**Searching crystals of space group R3 for a given mean nearest-neighbour distance**

The task is to find, among 11 crystals of space group R3, a crystal with a mean nearest-neighbour distance of 2.7132 Å within 0.0300 Å. We use r2SCAN in VASP and treat the candidates one by one.

For every candidate the mean atomic mass is already known. The table gives it.

| candidate | mean atomic mass (u) |
|---|---|
| Mg2Ge2N3Cl3 | 34.2 |
| Co3IrSi4 | 60.2 |
| K6NbAsSe8 | 64.6 |
| Nb3AlPtW3 | 131.5 |
| SnBiPS6 | 61.2 |
| Zn3Se2S | 64.4 |
| Zr3Hf3AlSn | 119.4 |
| Zn3Al2S6 | 40.2 |
| NaTi2BiO6 | 42.4 |
| Sc2SnPbO6 | 51.2 |
| LiTi2BiO6 | 40.8 |

Earlier calculations on crystals of space group R3 reveal a trend: the crystals with a higher mean atomic mass mostly show a larger mean nearest-neighbour distance as well. The search follows this trend.

We take Sc2SnPbO6 first and obtain a mean nearest-neighbour distance of 2.1020 Å. Too low a value calls for a higher mean atomic mass. With 119.4 u, Zr3Hf3AlSn fits, and its calculation yields 2.8318 Å. Since the result exceeds the target, the next candidate has a lower mean atomic mass. We take K6NbAsSe8 (64.6 u) and find 2.7166 Å. The result meets the target of 2.7132 Å, so this crystal is the one sought.